**Sifting through crystals of space group I-4m2 for a given isotopically pure lattice thermal conductivity at 300 K**

The search here runs through 9 crystals of space group I-4m2, looking for an isotopically pure lattice thermal conductivity at 300 K of 27 W/(m K) within 1 W/(m K). Each candidate is calculated in turn with PET-OMat-S+D3(BJ), using UPET 0.3.1. Earlier calculations already give the transverse speed of sound of each candidate, as the table shows.

\begin{tabular}{lr}
\hline
candidate & transverse speed of sound (km/s) \\
\hline
NbAlO4 & 3.76 \\
Al2InAsP2 & 3.17 \\
Al2GaP2N & 4.24 \\
Al2BAsP2 & 4.09 \\
Zn2HgTe2Se & 1.74 \\
Mg3TeSe2 & 1.92 \\
MgZn2Te2Se & 1.94 \\
NbGaO4 & 2.88 \\
Al2GaAsP2 & 3.63 \\
\hline
\end{tabular}

A useful pattern holds for crystals of space group I-4m2 in earlier results: a higher transverse speed of sound mostly comes with a higher isotopically pure lattice thermal conductivity at 300 K.

1. First up is Mg3TeSe2, with a result of 7 W/(m K).
2. Since the value is below the target, Al2InAsP2 follows, its transverse speed of sound of 3.17 km/s being higher. It returns 28 W/(m K).

This is the crystal the search was looking for, found after two runs.